The question considered here is which biaxial strain in the (001) plane gives Zn2CdO3 (Imm2) a volume per atom of 12.99 Å³, to within 0.01 Å³. It is answered with PBEsol calculations carried out in the unnamed code. The set of settings at which calculations were possible is limited to -1.5, -0.75, 0, +0.75 and +1.5 %.

The starting point is -1.5 %, for which the calculation returns 12.94 Å³.

The value obtained so far is too low. Since stretching a crystal usually gives it more volume, the next run uses -0.75 %, which gives 12.99 Å³.

The result is therefore within the tolerance, and the search concludes.